**Selection among crystals of four elements by elastic constant C11**

This search looks for a crystal with an elastic constant C11 of 390.23 GPa, within 10.00 GPa, among 11 crystals of four elements. Each candidate is calculated separately with PET-OMat-S as implemented in UPET 0.3.1.

For each candidate, the volume per atom from earlier calculations is given in the following table.

```
candidate   structure  volume per atom (Å³)
Cr2BiPO6           R3                 12.82
Hf2Nb2VN5      I4/mmm                 10.96
CoAg2SiTe4        I-4                 29.66
SrCaLi2H6      P4/mmm                 10.26
Fe2Pt2SnSb        R3m                 19.58
HfTaAlN3         P3m1                 10.39
Al2InB5N8       I-4m2                  8.29
HfFePdSi2       I-4m2                 14.63
SrFe2SnO6      P4/mmm                 11.81
Cd4HgTe4Se        R3m                 35.14
Cr2W3MoN6          R3                  9.54
```

Within crystals of four elements, earlier results associate a larger volume per atom mostly with a lower elastic constant C11, which guides the choice.

1. For the first candidate, Cr2W3MoN6, the elastic constant C11 comes out as 553.33 GPa.
2. With the value too high, the next choice is HfFePdSi2, whose volume per atom of 14.63 Å³ is larger. The calculation gives 238.11 GPa.
3. The last two results, taken on a straight line, reach the target at a volume per atom of approximately 12.17 Å³. The candidate closest to this value is SrFe2SnO6 (11.81 Å³), for which the result is 206.92 GPa.
4. The value for SrFe2SnO6 runs counter to the rule of thumb and moves away from the target. Factors other than the volume per atom evidently contribute, and further candidates are examined. Since the value falls short of the target, the search moves to a smaller volume per atom and takes HfTaAlN3 (10.39 Å³). Its result is 385.88 GPa.

This meets the target within the tolerance, and the crystal sought is thus identified.